### Worked example: choosing from crystals that contain caesium by mean nearest-neighbour distance

We are given 10 crystals that contain caesium and wish to find one whose mean nearest-neighbour distance lies within 0.02 Å of 2.83 Å. The mean nearest-neighbour distance is computed for a single candidate at a time, with PET-OMat-S+D3(BJ) in UPET 0.3.1.

For every candidate the mean atomic mass is known beforehand, as listed here.

| candidate | mean atomic mass (u) |
|---|---|
| CsRbSr2I6 (P4/mmm) | 116 |
| CsNaPb2Cl6 (P4/mmm) | 78 |
| Cs2BiPO4 (C2) | 71 |
| Cs4CdPb3Br12 (Im-3m) | 111 |
| CsKGe2Cl6 (P4/mmm) | 53 |
| Cs2LiYCl6 (Fm-3m) | 57 |
| CsRbCa2I6 (P4/mmm) | 106 |
| CsKPb2Cl6 (P4/mmm) | 80 |
| Cs4SnPb3Br12 (Im-3m) | 112 |
| CsRbPb2Cl6 (P4/mmm) | 85 |

Previous results for crystals that contain caesium suggest that a higher mean atomic mass generally accompanies a larger mean nearest-neighbour distance. The choice of candidate is guided by this.

Starting with CsRbCa2I6, the calculation gives 3.30 Å. Since the value is too high, we choose CsNaPb2Cl6, with a lower mean atomic mass of 78 u, and obtain 3.08 Å. The result is above the target. The next candidate should have a lower mean atomic mass, and CsKGe2Cl6, at 53 u, gives 2.82 Å. With this result we have found the crystal sought, and the search ends.